The goal is a band gap of 0.4 eV, within 0.1 eV, among 10 crystals that contain yttrium. Each candidate is calculated in turn, using PBE in VASP 6.6.1.

The table below lists the mean nearest-neighbour distance for each candidate, as known from earlier calculations.

\begin{tabular}{lr}
\hline
candidate & mean nearest-neighbour distance (Å) \\
\hline
YMn6Ge5Sn (P-6m2) & 2.579 \\
Y4AsClO4 (C2/m) & 2.376 \\
LaY2TiO6 (P3m1) & 2.242 \\
YFe2ReSi2 (Cmmm) & 2.497 \\
YAlN2 (P-4m2) & 2.042 \\
YFeNi4Se8 (F-43m) & 2.472 \\
Y2ScAl2N5 (C2/m) & 2.105 \\
Y2Si3P4O3 (P-42\_1m) & 2.016 \\
Y2ScInN4 (R3m) & 2.359 \\
YScF6 (P-3m1) & 2.173 \\
\hline
\end{tabular}

Among crystals that contain yttrium, a larger mean nearest-neighbour distance has mostly gone with a smaller band gap in earlier results, and the search uses this as a guide.

We start with YScF6, which gives 5.7 eV.

Above target, so we choose a larger mean nearest-neighbour distance. YFe2ReSi2 (2.497 Å) gives 0.0 eV.

A linear estimate based on the last two results gives a mean nearest-neighbour distance of about 2.474 Å. Of the remaining crystals, YFeNi4Se8 is closest at 2.472 Å, and its result is 0.0 eV.

Since the result falls short, the next pick has a smaller mean nearest-neighbour distance: Y4AsClO4 at 2.376 Å, yielding 0.4 eV.

The search is therefore over: this crystal meets 0.4 eV.